For Cr2B (I4/mcm), we look for the share of B replaced by C that brings the volume per atom to 8.873 Å³, within 0.020 Å³. Each run uses PBEsol in VASP 6.6.1. We can only run calculations at 0, 25, 50, 75 and 100 %, so those are the settings we have to work with.

Our first try is at 75 %, and it comes out at 8.797 Å³. That lands below the target. To see which way to go, we run a second time at 50 % and get 8.876 Å³. This one lands close enough to 8.873 Å³, inside the tolerance, and the search ends. Reading between the runs, we'd reach exactly 8.873 Å³ at about 50.9 %.